### A search of crystals that contain selenium for a specified band gap

Among 10 crystals that contain selenium, we look for a band gap of 3.5 eV, within 0.1 eV, by computing one candidate at a time with G0W0@HSE06 in VASP 6.6.1. The crystal structures come from a prior relaxation with r2SCAN.

We list the known mean atomic mass of the candidates below.

| candidate | structure | mean atomic mass (u) |
|---|---|---|
| TeSeO6 | R-3 | 38 |
| AlCdAsSe | R3m | 73 |
| MgAl2Se4 | I-42m | 56 |
| LaSeO | Cmce | 78 |
| ZnSe | zinc blende | 72 |
| LiGaSeS | I2_12_12_1 | 47 |
| MgZn2SeS2 | P3m1 | 50 |
| AlAuSe2 | I-42d | 95 |
| Zn2BeSeS2 | P3m1 | 47 |
| NaGaHg2Se3S | Cm | 95 |

The choice of candidates follows a trend seen in earlier results for crystals that contain selenium. In these, a higher mean atomic mass usually comes with a smaller band gap.

Zn2BeSeS2 comes first, with a calculated band gap of 3.7 eV. Since the result is too high, the next candidate has a higher mean atomic mass. MgZn2SeS2 (50 u) gives 3.5 eV. This crystal is therefore the one we look for, and the search ends.